Objective: the biaxial strain in the (10-10) plane at which Li4ZnIn2Co (R3m) has a density of 5.057 g/cm³, to within 0.007 g/cm³. Method: CHGNet 0.3.0 as implemented in the chgnet package. Calculations are available only at the following settings: -1.6, -0.8, 0, +0.8 and +1.6 %.

Starting at 0 %, the calculation returns 5.041 g/cm³.
The result so far is too low. Given that stretching a crystal usually lowers its density, -1.6 % is chosen next and yields 5.112 g/cm³.
The target lies between the results at -1.6 % and 0 %. So the next run is at -0.8 %, between them. It gives 5.075 g/cm³.
The search terminates with no qualifying setting. Between the neighbouring settings -0.8 % and 0 % the result crosses the target of 5.057 g/cm³, but both values miss it by more than the tolerance. 0 % comes closest with 5.041 g/cm³, and linear interpolation locates the target at roughly -0.38 %.